### Data for sheets that contain silicon: locating a given electron affinity

Which of 8 sheets that contain silicon has an electron affinity of 2.919 eV, within 0.040 eV? To answer this, the electron affinity is calculated for one candidate at a time with r2SCAN+D3(BJ) in VASP. Previous calculations give the band gap for each of the candidates. These values are set out in the table that follows.

| candidate | form | band gap (eV) |
|---|---|---|
| ScSiTe3 | 2 layers | 0.878 |
| ScSiSe3 | 4 layers | 1.505 |
| SiP | 2 layers | 1.775 |
| SiP2 | single layer | 1.734 |
| SiH | 2 layers | 2.379 |
| SiS2 | single layer | 2.096 |
| InSiTe3 | 3 layers | 0.809 |
| CrSiTe3 | 2 layers | 0.667 |

Earlier results for sheets that contain silicon show that those with a larger band gap mostly have a smaller electron affinity. This trend, which holds for sheets that contain silicon, guides the choice of candidates.

For SiP, the first candidate, the electron affinity comes out at 3.965 eV.

The result is above the target, which points to a crystal with a larger band gap. SiH, whose band gap is 2.379 eV, gives 2.915 eV.

Being within the tolerance, this crystal satisfies the search, and no further candidates are examined.